The goal is a transverse speed of sound of 3.2 km/s, to within 0.1 km/s, among 9 crystals that contain titanium. Candidates are calculated one after another with MACE-MPA-0 in MACE.

Already available for every candidate is its mean atomic mass:

\begin{tabular}{lrr}
\hline
candidate & structure & mean atomic mass (u) \\
\hline
TiAl2Cu & P4/mmm & 41.3 \\
Ti3Co3Si2Pb & P-62m & 64.9 \\
Ti4Al3Si5 & Cm & 34.4 \\
TiTaN2 & Imm2 & 64.2 \\
Zr2TiNiSi4 & Pm & 50.2 \\
Ti2Co3Ag & R-3m & 63.4 \\
Ti2NiPdSi2 & Pmc2\_1 & 52.8 \\
Ba3Hf2TiO9 & P-3m1 & 64.1 \\
Ti2Nb2CN3 & I4/mmm & 41.9 \\
\hline
\end{tabular}

Earlier results for crystals that contain titanium show that those with a higher mean atomic mass mostly have a lower transverse speed of sound. This guides the choice of candidates.

1. We start with Ti3Co3Si2Pb and obtain 2.5 km/s.
2. Below the target. Next is Zr2TiNiSi4, whose mean atomic mass is lower at 50.2 u, with a result of 2.7 km/s.
3. Too low, so next comes a crystal with a lower mean atomic mass: Ti4Al3Si5, at 34.4 u. It gives 4.8 km/s.
4. From the last two results, a linear estimate puts the target near a mean atomic mass of 46.4 u. The next candidate is therefore Ti2Nb2CN3, with 41.9 u. It gives 4.7 km/s.

Outcome after four runs: no hit. The expected range for the mean atomic mass is 41.9 u to 50.2 u, and no candidate left untried lies in it. The value for Zr2TiNiSi4 came closest, at 2.7 km/s.